**Setting the lattice parameter c of Sc2AlIn3N6 (Pmm2) by varying the pressure**

We determine the pressure at which Sc2AlIn3N6 (Pmm2) has a lattice parameter c of 9.4496 Å. The tolerance is 0.0060 Å. Calculations use PET-MAD-S 1.6 as implemented in UPET. Calculations are available only at 0, 2, 4 and 8 GPa.

At 0 GPa, the first calculation yields 9.5634 Å.

The current result is too high. It is known that pressure usually shortens the lattice parameters. This points to 2 GPa, which yields 9.5339 Å.

We draw a straight line through the last two results. It reaches the target at about 7.7 GPa. At 8 GPa, the nearest option, we obtain 9.4515 Å.

It matches 9.4496 Å within the tolerance. The search ends after three runs.

All runs are listed below in the order in which they were made.

| pressure (GPa) | c (Å) |
|---|---|
| 0 | 9.5634 |
| 2 | 9.5339 |
| 8 | 9.4515 |